### Searching crystals of space group P3m1 for a target minimum direct gap

This exercise looks for a minimum direct gap of 1.4 eV, within 0.1 eV, among 9 crystals of space group P3m1. Candidates are run one after the other with r2SCAN+D3(BJ) in GPAW 26.7.0.

The following table gives the volume per atom of the candidates, taken from earlier calculations.

| candidate | volume per atom (Å³) |
|---|---|
| Ga3AlN4 | 11.295 |
| SiSeS | 19.796 |
| ZnCd2Te2S | 29.023 |
| SrGaSiH | 18.490 |
| CuBiPCl | 21.386 |
| Ga4TeSe2S | 25.166 |
| ZnHgSeS | 23.977 |
| AlGaTlP3 | 22.342 |
| In4TeSe2S | 29.942 |

For crystals of space group P3m1, earlier results link a larger volume per atom to a smaller minimum direct gap in most cases. The choice of candidates follows this rule.

First we calculate Ga4TeSe2S: the minimum direct gap is 0.9 eV.

This is too low, so the next candidate has a smaller volume per atom: CuBiPCl, with 21.386 Å³. It gives 1.2 eV.

The last two results, joined by a straight line, point to a volume per atom near 18.866 Å³. Running SrGaSiH, whose volume per atom of 18.490 Å³ is the nearest among those left, gives 1.5 eV.

This crystal is the one that was looked for, and the search ends.